The question addressed is which of 10 sheets that contain selenium reaches a minimum direct gap of 1.70 eV, within 0.05 eV. The minimum direct gap is obtained candidate by candidate from PBE+D3(BJ) calculations in VASP.

The mean nearest-neighbour distance of each candidate is known from earlier calculations and is listed below.

```
candidate                         form  mean nearest-neighbour distance (Å)
Al2TeSe           parallel, Se over Te                               2.5494
In2SeS      parallel, Se over a hollow                               2.5985
ZnBi2Se4                      2 layers                               2.7774
Bi4Se5S                       2 layers                               2.8857
ZnSe                      single layer                               2.5215
GeSn3Se7S                     2 layers                               2.6303
Sb2Te2Se          parallel, Te over Te                               2.9517
Ga2TeSe           parallel, Te over Se                               2.5133
BiSb3Te5Se                    2 layers                               3.0041
In4TeSe2S                     2 layers                               2.6427
```

The choice of candidates is guided by earlier results for sheets that contain selenium, in which a larger mean nearest-neighbour distance mostly accompanies a smaller minimum direct gap.

1. The first candidate is ZnSe, with a calculated minimum direct gap of 2.33 eV.
2. Since the result is too high, the search moves to a larger mean nearest-neighbour distance. The candidate In4TeSe2S, whose mean nearest-neighbour distance is 2.6427 Å, gives 1.09 eV.
3. The last two results, joined by a straight line, point to a mean nearest-neighbour distance of about 2.5831 Å. Calculation for the nearest remaining candidate, In2SeS with 2.5985 Å, returns 1.22 eV.
4. This is too low, so a crystal with a smaller mean nearest-neighbour distance is taken next. The choice is Al2TeSe, with a mean nearest-neighbour distance of 2.5494 Å, and it gives 1.73 eV.

It is thus the crystal that was sought, and the search ends here.